Using UPET 0.3.1 with PET-MAD-S 1.6, we screen 14 crystals that contain zinc one by one for an isotopically pure lattice thermal conductivity at 300 K of 15.05 W/(m K) within 1.00 W/(m K). Earlier calculations give the Debye temperature of each candidate:

```json
[
  {"candidate": "K4ZnAs2 (R-3m)", "elastic Debye temperature (K)": 194.55},
  {"candidate": "Zn3Hg3Se2S4 (P3m1)", "elastic Debye temperature (K)": 207.14},
  {"candidate": "LiZnSb (half-Heusler)", "elastic Debye temperature (K)": 291.10},
  {"candidate": "MgZn3Se4 (I-42m)", "elastic Debye temperature (K)": 273.95},
  {"candidate": "Zn3Cd2SeS4 (I-4m2)", "elastic Debye temperature (K)": 263.49},
  {"candidate": "ZnSe (zinc blende)", "elastic Debye temperature (K)": 280.52},
  {"candidate": "ZnS (wurtzite)", "elastic Debye temperature (K)": 349.73},
  {"candidate": "CdZnS2 (P-4m2)", "elastic Debye temperature (K)": 267.59},
  {"candidate": "ZnTe (zinc blende)", "elastic Debye temperature (K)": 225.73},
  {"candidate": "Zn5Cd2Se7 (R3m)", "elastic Debye temperature (K)": 240.94},
  {"candidate": "ZnCdSeS (Pmm2)", "elastic Debye temperature (K)": 245.76},
  {"candidate": "ZnGaAgSe3 (Cm)", "elastic Debye temperature (K)": 223.35},
  {"candidate": "ZnHgS2 (P3m1)", "elastic Debye temperature (K)": 216.03},
  {"candidate": "ZnHgSeS (R3m)", "elastic Debye temperature (K)": 204.88}
]
```

Earlier results show that crystals that contain zinc with a higher Debye temperature mostly have a higher isotopically pure lattice thermal conductivity at 300 K. The selection follows this trend. First, Zn3Hg3Se2S4 is calculated: 1.29 W/(m K). The result falls short of the target. Next is ZnCdSeS, with a higher Debye temperature of 245.76 K, which yields 9.43 W/(m K). A straight line through the last two results puts the target at a Debye temperature of about 272.42 K. Of the remaining candidates, MgZn3Se4 (273.95 K) comes nearest and gives 15.40 W/(m K). This crystal meets the target of 15.05 W/(m K), ending the search after three runs.